# Controlling the volume per atom of TaNbW2 (P2/m) with the strain along [100] under uniaxial stress: a worked exercise

The task is to find the strain along [100] under uniaxial stress that brings the volume per atom of TaNbW2 (P2/m) to 16.67 Å³, within 0.01 Å³. Each run is a calculation with PET-MAD-S 1.6 in UPET. The calculations are limited to the settings -3, -2, -1 and 0 %.

At 0 %, the calculation gives 16.88 Å³. The value so far is too high. We know that stretching a crystal usually gives it more volume. This tells us which side to search. The next setting is −1 %, and it gives 16.82 Å³.

A straight line through the last two runs reaches the target at about −3.5 %. The nearest available setting is −3 %. It gives 16.67 Å³. The value matches the target within the tolerance. The search is complete after three runs.